**Among crystals of space group Amm2: which crystal has the volume per atom we need**

Here we search 13 crystals of space group Amm2 for a volume per atom of 14.5 Å³. The tolerance is 0.7 Å³. We calculate one candidate after the other with PBE in the unnamed code. Each candidate comes with a known mean atomic mass, listed here:

```
candidate  mean atomic mass (u)
BaHfH6                    40.23
SnBi2O5                   77.08
Al6W                      49.39
TiMoSi4                   42.69
CaMg6V                    29.61
Mg6CuSi                   29.68
LaMg6Sb                   50.81
SrMg6Si                   32.69
SiB6                      13.28
Sn2TeO3                   68.84
PbS                      119.63
BeB2P3                    20.59
RbTl2N                   127.06
```

To choose, we use what earlier results show for crystals of space group Amm2. Those with a higher mean atomic mass mostly have a larger volume per atom as well.

We begin with SrMg6Si and get 25.1 Å³.

The result is too high. We move to a lower mean atomic mass and take SiB6 (13.28 u). It gives 8.6 Å³.

The linear estimate from the last two results is a mean atomic mass of about 20.22 u. BeB2P3, at 20.59 u, is the nearest one left. Its result is 14.0 Å³.

The search is over after three runs: this crystal is the one we were looking for.